### Determination of the biaxial strain in the (0001) plane at which SiSn3O8 (R-3) attains a target in-plane stress

The question addressed was at which biaxial strain in the (0001) plane the in-plane stress of SiSn3O8 (R-3) attains 3.2 GPa, within 0.6 GPa. It was answered by rigid-ion Morse calculations performed with LAMMPS. No runs can be carried out except at -1, -0.5, +0.5 and +1 %.

A first calculation was made at -0.5 %, yielding -2.9 GPa. So far the result is too low. It is known that more stretching needs more tensile stress. Accordingly, +0.5 % is chosen as the next setting, and 2.8 GPa is obtained. This lies within the tolerance, and the search is ended.